Among 11 crystals that contain cadmium, we look for one whose effective electron mass is 0.11 mₑ, to within 0.01 mₑ. Each candidate is calculated in turn with PBEsol, using VASP.

We begin from the band gap of the candidates, available from earlier calculations and listed below.

| candidate | structure | band gap (eV) |
|---|---|---|
| CdP2 | I4_122 | 0.7 |
| Be5CdSe6 | P3m1 | 1.4 |
| ZnAl4CdO8 | Amm2 | 2.9 |
| Zn4CdSe3S2 | R3m | 1.2 |
| Cd5Se4S | I-4m2 | 0.5 |
| AlGa3Cd2Se8 | C2 | 1.5 |
| V2ZnCdO7 | C2/m | 2.1 |
| Zn3CdSeS3 | R3m | 1.4 |
| Mg2Cd3HgTe6 | C2 | 0.9 |
| ZnCdTe2 | P-4m2 | 0.8 |
| MgCdAs2O7 | C2 | 2.2 |

Within crystals that contain cadmium, earlier results show a larger band gap mostly paired with a larger effective electron mass, and this is what guides the choice here.

Starting with MgCdAs2O7, we find an effective electron mass of 0.33 mₑ. The result lies above the target. We therefore turn to a crystal with a smaller band gap, namely AlGa3Cd2Se8 (1.5 eV), and obtain 0.14 mₑ. To bring the value down, we move to a smaller band gap and take Be5CdSe6, at 1.4 eV. The calculation gives 0.33 mₑ. Contrary to the rule of thumb, Be5CdSe6 lies further from the target. Evidently the band gap is not the whole story, and we continue. To bring the value down, we move to a smaller band gap and take Mg2Cd3HgTe6, at 0.9 eV. The calculation gives 0.08 mₑ. This is too low, so the next candidate should have a larger band gap: Zn4CdSe3S2, with a band gap of 1.2 eV. It gives 0.11 mₑ. Zn4CdSe3S2 meets the target with 0.11 mₑ, after five runs.